Using VASP at the PBE+D3(BJ) level, I search for the biaxial strain in the (0001) plane that brings the density of Li2TiWF12 (R-3m) to 3.225 g/cm³, with a tolerance of 0.010 g/cm³. The settings available to me were -3, -1.5, 0, +1.5 and +3 %, and I have no results in between.

I start at 0 % and obtain 3.091 g/cm³. At this point my result was too low. It is known that stretching a crystal usually lowers its density, so the next setting I chose was -1.5 %, and it yielded 3.157 g/cm³. A straight line through the last two runs reaches the target at about -3.0 %. The nearest available setting is -3 %, which gives 3.227 g/cm³. This is close enough to 3.225 g/cm³ to meet the tolerance, and I stopped there.